Picking one of the crystals of space group Pmmm that contain oxygen by its minimum direct gap

Using PBEsol in VASP 6.6.1, we calculate the minimum direct gap of 16 crystals of space group Pmmm that contain oxygen, one at a time, until we find one at 1.68 eV within 0.10 eV. Earlier calculations give us a starting point: the mean nearest-neighbour distance of each candidate, shown in the table below.

```
candidate	mean nearest-neighbour distance (Å)
SrHfTiPbO6	2.140
BaSrHfTiO6	2.156
KZr2AlO6	2.020
Si3GeO8	1.787
Sr4ZrTi3O12	2.103
W2MoTeO12	1.895
BaSrZrPbO6	2.254
Mg2ZnO3	2.108
Ca3MgO4	2.281
TiSi3O8	1.790
Hf3TiO8	2.125
ZrSiO4	1.897
Zr2SiSnO8	1.964
ZrSi2PbO8	1.898
SiGe2PbO8	1.891
HfTiO4	1.995
```

Earlier results for crystals of space group Pmmm that contain oxygen show that those with a larger mean nearest-neighbour distance mostly have a larger minimum direct gap as well. We use this to guide the choice among the candidates.

Starting with KZr2AlO6, we find a minimum direct gap of 2.33 eV.

Too high. The next candidate should have a smaller mean nearest-neighbour distance, so we pick ZrSi2PbO8, with 1.898 Å, and get 0.42 eV.

Drawing a straight line through the last two results, we expect the target near a mean nearest-neighbour distance of 1.978 Å. The closest remaining candidate is Zr2SiSnO8, at 1.964 Å, which gives 1.62 eV.

This is the crystal we were looking for.